The question is which pressure brings the mean nearest-neighbour distance of Zn3Ni2Si (Fd-3m) to 2.412 Å, within 0.004 Å. Calculations with PBE in VASP answer it. Runs are possible only at 0, 3, 6 and 9 GPa.

First setting: 0 GPa. Result: 2.420 Å. So far the result is too high. Since pressure usually brings the atoms closer together, the next setting is 3 GPa. It gave 2.402 Å. No available setting hits 2.412 Å within the tolerance. The target lies between the results for 0 GPa and 3 GPa. The closest is 0 GPa, with 2.420 Å. Interpolating linearly between 0 GPa and 3 GPa gives about 1.3 GPa.